This search seeks the strain along [010] under uniaxial stress for which the volume per atom of Zr2V3W4Mo (Cmm2) equals 15.983 Å³ within 0.009 Å³. All runs are PBEsol calculations in SIESTA. Only the settings 0, +1, +2 and +3 % are available for calculation.

The first run, at 0 %, gives 15.800 Å³. The search has so far given a value that is too low. We used the fact that stretching a crystal usually gives it more volume to choose the next setting. That setting is +1 %. The result is 15.856 Å³. A linear estimate gives about +3.3 %. The nearest setting that can be used is +3 %. It gives 15.982 Å³. This result matches the target of 15.983 Å³ within the tolerance. The search ends here, after three runs.